### Refractive index of crystals of two elements: screening for a target value

Target: refractive index of 3.019, within 0.060, among 12 crystals of two elements. Method r2SCAN+D3(BJ), program unnamed, one candidate per run.

Earlier calculations give the minimum direct gap of all candidates. They are collected in the following table.

```
candidate          minimum direct gap (eV)
SiO2 (rutile)                          6.6
ZnS (P6_3mc)                           2.8
MgS (P6_3mc)                           4.2
GeC (P3m1)                             3.6
CdCl2 (R-3m)                           4.4
MgF2 (rutile)                          8.1
GaP (zinc blende)                      2.5
Cs2O (R-3m)                            2.1
MoS2 (P6_3/mmc)                        1.7
TiO2 (rutile)                          2.2
SiO2 (I-42d)                           6.7
SnO2 (P6_222)                          2.7
```

Among crystals of two elements, earlier results indicate that a larger minimum direct gap mostly goes with a lower refractive index. The choice of candidates was guided by this. For MgS, taken first, the refractive index is found to be 1.941. The value falls short of the target. A smaller minimum direct gap is chosen, that of MoS2 (1.7 eV), giving 3.440. Linear estimate: minimum direct gap about 2.4 eV. The closest remaining candidate is GaP, at 2.5 eV. Result: 3.049. This matches the target within the tolerance, and the search ends with this crystal.